Which biaxial strain in the (110) plane brings GaN (zinc blende) to the wanted band gap

At which biaxial strain in the (110) plane does GaN (zinc blende) reach a band gap of 1.65 eV, within 0.03 eV? I worked this out with LDA calculations in SIESTA 5.4.2. The setup allows runs at -1.2, 0, +1.2 and +2.4 %, but not at any other setting.

I started at 0 %, which gave 2.08 eV.

Since the value was too high and a single run gives no direction, I tried +1.2 % next and got 1.87 eV.

Going by a straight line through the last two points, about +2.5 % should hit the target. The nearest setting, +2.4 %, gave 1.64 eV.

This lands close enough to the target of 1.65 eV, and the search ended after three runs.